**Worked exercise: setting the lattice parameter a of SrGeO3 (R32) through the pressure**

The exercise asked at which pressure the lattice parameter a of SrGeO3 (R32) reached 5.69 Å, within 0.01 Å. Calculations with PBE in the unnamed plane-wave code were used to answer it. Runs could be carried out only at 0, 5, 10, 15 and 20 GPa, so the search was restricted to these settings.

Starting at 0 GPa, we found 5.76 Å. The result so far was too high. Since pressure usually shortens the lattice parameters, the next run used 5 GPa, which gave 5.69 Å. The value was within the tolerance of the target, which ended the search.